Tuning the in-plane stress of ScRu (CsCl type) through the biaxial strain in the (001) plane

Which biaxial strain in the (001) plane brings the in-plane stress of ScRu (CsCl type) to -1.9 GPa, give or take 0.4 GPa? The answer comes from PBE calculations in VASP 6.6.1. Results are available for -1.5, -0.75, +0.75 and +1.5 %, and nowhere in between.

A first calculation at -1.5 % yields -4.1 GPa. It is known that more stretching needs more tensile stress. With the current value too low, the next setting is -0.75 %, and it gives -2.0 GPa. Since this lies within the tolerance of the target, no further runs are needed.